For MgZnO2 (P-4m2), the biaxial strain in the (110) plane is adjusted until the volume per atom comes to 11.847 Å³, within 0.007 Å³. The volume per atom is calculated with rigid-ion Morse in LAMMPS 22 Jul 2025. Runs are available only at -2.4, -1.6, -0.8 and 0 %.

At 0 %, the first run gives 11.883 Å³.

So far the result is too high. Because stretching a crystal usually gives it more volume, the search moved to -0.8 %. That run gave 11.846 Å³.

The search finished after two runs. The last result is within the tolerance.

An exact value of 11.847 Å³ would lie at about -0.778 %, by interpolation between the runs.